For Li3N (P6_3/mmc), the strain along [1-100] under uniaxial stress giving a shear modulus of 49.5 GPa (within 0.4 GPa) is determined by PBEsol calculations in Quantum ESPRESSO. Results can be obtained for -3, -1.5, 0, +1.5 and +3 %, but not for intermediate or other settings.

At 0 %, the first run yields 47.8 GPa. This is too low, and one run does not show which way to go. A second run at -3 % gives 50.8 GPa. The last two runs, joined by a straight line, point to about -1.7 %. The nearest setting, -1.5 %, gives 49.4 GPa. This satisfies the target within tolerance, and the search ends.